## Search over strain along [0001] under uniaxial stress for a given uniaxial stress of CoNi4Si10 (R-3m)

The question addressed here is which strain along [0001] under uniaxial stress gives CoNi4Si10 (R-3m) a uniaxial stress of 3.686 GPa, to within 0.400 GPa. Runs are carried out with LDA in SIESTA 5.4.2. It should be borne in mind that the workflow permits runs at -1.5, -0.75, +0.75 and +1.5 % alone.

A first calculation at -1.5 % returns -4.099 GPa. The value so far is too low. Since more stretching needs more tensile stress, the next setting lies on the side this indicates, and -0.75 % gives -1.976 GPa.

Fitting a straight line to the last two results puts the target at roughly +1.25 %. The closest setting that can be used is +1.5 %, and it gives 3.583 GPa. That lies within tolerance of the target of 3.686 GPa, and the search stops after three runs.

A summary of the runs, in the order in which they were undertaken, is given in the following table.

| strain (%) | uniaxial stress (GPa) |
|---|---|
| -1.5 | -4.099 |
| -0.75 | -1.976 |
| 1.5 | 3.583 |